# The maximum zone-centre phonon frequency without LO shift of InSb (wurtzite) as a function of the biaxial strain in the (0001) plane

A search was made for the biaxial strain in the (0001) plane at which the maximum zone-centre phonon frequency without LO shift of InSb (wurtzite) equals 172.0 cm⁻¹ to within 0.8 cm⁻¹, using LDA as implemented in VASP 6.6.1. Only the settings -2, -1, 0, +1 and +2 % can be examined, as the runs are restricted to these values.

At 0 %, the initial run yields 180.1 cm⁻¹.

The result lies above the target. To find out which way to go, a further run at +1 % was performed, which gives 175.5 cm⁻¹.

Drawing a straight line through the last two points suggests a setting of about +1.8 %. The calculation at +2 %, the nearest possible value, gives 171.6 cm⁻¹.

That result falls within the tolerance, which brought the search to an end.

In the table below, the runs described above appear in the sequence in which they were performed.

```json
[
  {"strain (%)": 0, "max. phonon at Γ, no LO shift (cm⁻¹)": 180.1},
  {"strain (%)": 1, "max. phonon at Γ, no LO shift (cm⁻¹)": 175.5},
  {"strain (%)": 2, "max. phonon at Γ, no LO shift (cm⁻¹)": 171.6}
]
```